**Searching among crystals of three elements for a crystal with a set band gap**

I search 12 crystals of three elements for a band gap of 4.4 eV, within 0.2 eV, calculating each candidate in turn with G0W0@PBEsol in VASP. The crystal structures used here had been relaxed beforehand with LDA. For every candidate, the mean atomic mass is known in advance and given below.

| candidate | mean atomic mass (u) |
|---|---|
| TaAlO4 (P-4m2) | 45 |
| Al3Sb2As (Imm2) | 67 |
| GaIn2P3 (Cm) | 65 |
| NaTaO3 (cubic perovskite) | 50 |
| Mg2CdO3 (P-3m1) | 35 |
| NbIrS (Pmn2_1) | 106 |
| MgZnSe2 (R3m) | 62 |
| PbClF (half-Heusler) | 87 |
| NaNbO3 (R3c) | 33 |
| CuScO2 (P6_3/mmc) | 35 |
| GaAlSb2 (P-4m2) | 85 |
| HfPtSn (half-Heusler) | 164 |

For crystals of three elements, earlier results link a higher mean atomic mass to a lower value of band gap in most cases. I pick candidates with this in mind.

First I calculate GaAlSb2 and get 1.0 eV. Since this falls short, the next candidate should have a lower mean atomic mass. I choose NaNbO3, at 33 u, and get 4.3 eV. This is the crystal I was looking for, so the search ends here.